# Finding the pressure at which TaInN2O (C2/m) reaches a given lattice parameter c

Consider TaInN2O (C2/m). Calculations with PBEsol in VASP are used to find the pressure at which its lattice parameter c equals 5.3280 Å, to within 0.0060 Å. In this exercise the calculations can be carried out only at the settings 0, 3, 6 and 12 GPa, so the answer must be chosen from among these values.

We begin at 0 GPa and obtain 5.3770 Å.

At this stage the value is too high. It is known that pressure usually shortens the lattice parameters, and so the setting 6 GPa should bring the value closer to the target. The run gives 5.3397 Å.

The value moved the right way, though not far enough. A run further on, at 12 GPa, gives 5.3096 Å.

Both neighbouring settings, 6 GPa and 12 GPa, miss the target of 5.3280 Å, one from each side, and neither comes within the tolerance. We therefore take the closer, 6 GPa, with 5.3397 Å. A linear estimate between the two results suggests that the target would be met at about 8.3 GPa, a setting not among those available.